We searched for the biaxial strain in the (0001) plane that brought the mean nearest-neighbour distance of Ga2O3 (R-3c) to 1.916 Å, to within 0.002 Å, using PBEsol calculations in VASP. Only a fixed set of settings was available for the simulations: -1.6, -0.8, 0, +0.8 and +1.6 %.

Starting at 0 %, the calculation returned 1.932 Å. With the current value too high, the search drew on a basic fact: stretching a crystal usually moves its atoms apart. Following it, the next run was made at -1.6 % and gave 1.916 Å. This matched 1.916 Å closely enough, and the search was complete.